The question here concerns HfNb2N3 (P-3m1): for what pressure is its volume per atom equal to 10.69 Å³, within 0.01 Å³? I address it with PBEsol, as implemented in Quantum ESPRESSO. The available data are limited to the settings 0, 2.5, 5 and 7.5 GPa.

The run at 0 GPa, with which I began, gives 10.77 Å³.

The value so far is too high. Since pressure lowers the volume per atom, I move to 2.5 GPa, which gives 10.69 Å³.

With this result inside the tolerance, no further runs are needed. The search took two runs.